For PdPt3Si2Ge2 (Pm), the pressure was varied to bring the mean nearest-neighbour distance to 2.446 Å, within 0.002 Å. Each run was a PET-OMat-S calculation in UPET. Because runs were possible at 0, 2, 4 and 8 GPa only, the search was restricted to this set of settings.

The first setting tried was 4 GPa, and the result was 2.452 Å.

At this point the value was too high. From physics, pressure usually brings the atoms closer together. Following this, 8 GPa was run next and gave 2.442 Å. Although the target of 2.446 Å fell between the results of 4 GPa and 8 GPa, neither of these neighbouring settings came within the tolerance, so the search found no setting. The nearest result was 2.442 Å, obtained with 8 GPa. Linear interpolation placed the target at roughly 6.4 GPa.